Target: a density of 6.41 g/cm³ (within 0.07 g/cm³) among 12 crystals of space group P3m1 that contain oxygen. Candidates are calculated one at a time with r2SCAN+D3(BJ)-ATM using the unnamed plane-wave code. Each candidate with its known mean atomic mass:

| candidate | mean atomic mass (u) |
|---|---|
| Zn3CdO4 | 47 |
| GaCuO2 | 41 |
| MgZnO2 | 30 |
| InCuO2 | 53 |
| MgZn2O3 | 34 |
| InAgTeO | 92 |
| ZnCdO2 | 52 |
| LaAgTeO | 98 |
| AlCuO2 | 31 |
| LaAgSO | 74 |
| YAgTeO | 85 |
| MgZn3O4 | 36 |

Within crystals of space group P3m1 that contain oxygen, earlier data link a higher mean atomic mass with a higher density in most cases. This guides the choice, and the rule is not applied beyond crystals of space group P3m1 that contain oxygen.

The first candidate is ZnCdO2, with a density of 6.31 g/cm³. Below target, so a higher mean atomic mass is needed. InCuO2, at 53 u, gives 6.40 g/cm³. Target reached: InCuO2 gives 6.40 g/cm³, after two runs in total.